# Finding the strain along [100] under uniaxial stress that gives Au4Br2N3Cl (C2) the wanted mean nearest-neighbour distance

To find the strain along [100] under uniaxial stress that brings the mean nearest-neighbour distance of Au4Br2N3Cl (C2) to 2.1700 Å, within a tolerance of 0.0004 Å, a sequence of PBE calculations was run with Quantum ESPRESSO. It should be kept in mind that the available settings are limited to -3, -1.5, 0, +1.5 and +3 %.

The first run, at 0 %, gives 2.1709 Å.
The result so far was too high, and since stretching a crystal usually moves its atoms apart, the next run used −1.5 %, which gave 2.1697 Å.
Since this meets the target of 2.1700 Å within the tolerance, the search ended here, having required two runs in all.